**The minimum direct gap of crystals that contain sodium and the selection of a candidate**

In this section, 12 crystals that contain sodium were searched for one with a minimum direct gap of 2.0 eV to within 0.1 eV. The runs were made one after another with r2SCAN in VASP 6.6.1. Before these calculations, the structures had been relaxed with a different method, PBE. Already known for all candidates was the mean atomic mass, as shown in the following table.

```
candidate,structure,mean atomic mass (u)
NaScSn2O6,I-42m,40.14
NaLiTa2O6,R3,48.78
NaLaZr2O6,Fm-3m,44.03
NaBF4,Cmcm,18.30
NaBiO2,P6_3/mmc,65.99
Na3Bi2PS6,P-3m1,59.19
NaS,P-62m,27.52
K5NaTe3,P-62m,66.81
Na2Hf2O5,P4/mmm,53.66
NaYO2,R-3m,35.97
KNaNb2O6,R3,34.39
NaBiTe2,R-3m,121.79
```

Previous results had indicated that, among crystals that contain sodium, a higher mean atomic mass usually meant a smaller minimum direct gap, and candidates were chosen with this in view.

1. A first calculation, for NaLiTa2O6, gave a minimum direct gap of 3.8 eV.
2. Since the result was too high, the search moved to K5NaTe3, a crystal with a higher mean atomic mass of 66.81 u. Its value was 1.6 eV.
3. A straight line through the last two results put the target at a mean atomic mass of about 63.53 u. Of the candidates left, NaBiO2 came nearest, at 65.99 u, and it gave 2.0 eV.

The crystal examined last was accordingly the one being looked for.